### Density of crystals that contain zinc: screening for a target value

Which of 10 crystals that contain zinc has a density of 5.4 g/cm³, within 0.2 g/cm³? The density is calculated with PW91 in SIESTA, one candidate at a time. The candidates are listed with their known mean atomic masses:

```
candidate     structure  mean atomic mass (u)
ZnRe          CsCl type                   126
ZnCu2SnSe2S2        P-4                    67
ZnHgS2             P3m1                    83
Zn5SeS4             R3m                    53
MgZnIn4O8         F-43m                    48
Zn13Fe             C2/m                    65
ZrTiZn2O6          C2/m                    37
Mg2Zn2GeO5          R3m                    33
ZnHgSe2O8            Pm                    46
Hf2ZnIN3         P4/mmm                    84
```

Previous results show that, for crystals that contain zinc, the mean atomic masses and densities mostly rise together: a higher mean atomic mass goes with a higher density. The choice was made accordingly.

1. First run, Zn13Fe: density 7.7 g/cm³.
2. Above target, hence a candidate with a lower mean atomic mass: ZnHgSe2O8 (mean atomic mass 46 u) gives 5.7 g/cm³.
3. Too high. Next is ZrTiZn2O6, whose mean atomic mass is lower (37 u). Result: 4.7 g/cm³.

End of search, target 5.4 g/cm³. The mean atomic mass of the wanted crystal is placed between 37 u and 46 u by the results so far and by the guiding rule. None of the remaining candidates has a mean atomic mass in this interval. Of the crystals computed, ZnHgSe2O8 came closest, with 5.7 g/cm³.